Target for this search: a maximum zone-centre phonon frequency without LO shift of 642 cm⁻¹, within 20 cm⁻¹, among 15 crystals of space group P-3m1. The candidates are calculated one by one with MACE-MPA-0 in MACE.

From previous calculations, the following values of the mean nearest-neighbour distance are known for the candidates.

```
candidate    mean nearest-neighbour distance (Å)
LiNiSn2                                     2.65
ScIn2Cu3O6                                  1.94
Ba3Hf2SnO9                                  2.27
HfTa2C3                                     2.25
NiRu2                                       2.62
Ti4CN3                                      2.12
TiNb2Ru3                                    2.70
Zr2HfN3                                     2.27
Fe3Ir6Si2Ge                                 2.50
ScIn3O6                                     2.15
Na2AgI3                                     3.18
Hg2PbS3                                     2.83
Hf5NbC2N4                                   2.26
Ta4CN3                                      2.19
Sc3GaCu4O8                                  1.91
```

Previous results for crystals of space group P-3m1 point to an opposing tendency, namely that a larger mean nearest-neighbour distance mostly accompanies a lower maximum zone-centre phonon frequency without LO shift. This informs the choice.

1. Starting with Hf5NbC2N4, the result was 571 cm⁻¹.
2. As the value is too low, the search moved to a smaller mean nearest-neighbour distance, choosing Ti4CN3 (2.12 Å). The calculation gave 630 cm⁻¹.

The result matches the target of 642 cm⁻¹, so this is the crystal that was looked for. The search took two runs.